We search 13 crystals of space group C2/m for one with a Debye temperature of 318.0 K, within 20.0 K, and calculate the Debye temperature with PET-OMat-S in UPET for one candidate at a time. Earlier calculations give the volume per atom for each candidate, as the table lists.

```
candidate    volume per atom (Å³)
ZnCd2C3N6                   12.78
Sc2Al3GaN6                   9.71
InCuSe2                     21.41
Y2Al4GaInN8                 10.76
Li2GaInO4                   10.35
Na2CoPbO4                   12.52
Na2BiSbTe4                  33.06
Fe2Co5                      11.12
Mg3Te2S                     23.69
NaFeS2O8                    13.05
ScAl2Ga2N5                   9.62
TaNb4P5                     16.59
LiCrS2                      15.85
```

Among crystals of space group C2/m, a larger volume per atom mostly goes with a lower Debye temperature, according to earlier results. The search uses this to pick candidates. Our first calculation, for Y2Al4GaInN8, yields a Debye temperature of 659.4 K. We are above the target and move to a larger volume per atom: Mg3Te2S, at 23.69 Å³, yields 319.8 K. This is the crystal in question, and the search ends after two runs.